Runs with MACE-MPA-0 in MACE are used to find the share of Ga replaced by Al at which GaAs (wurtzite) reaches a density of 4.73 g/cm³. A deviation of up to 0.07 g/cm³ is accepted. The settings available for runs are 0, 25, 50, 75 and 100 %, and no others.

The search begins with a run at 0 %, which gives 5.07 g/cm³.

The first run sat at the edge of the available settings. Its value came out too high. All remaining candidates lie on one side, and 50 % is next. It yields 4.33 g/cm³.

Drawing a straight line through the last two results gives about 23 %. The nearest setting we can use is 25 %. There the value is 4.70 g/cm³.

This falls within the tolerance of the target value, 4.73 g/cm³. The search ends after three runs.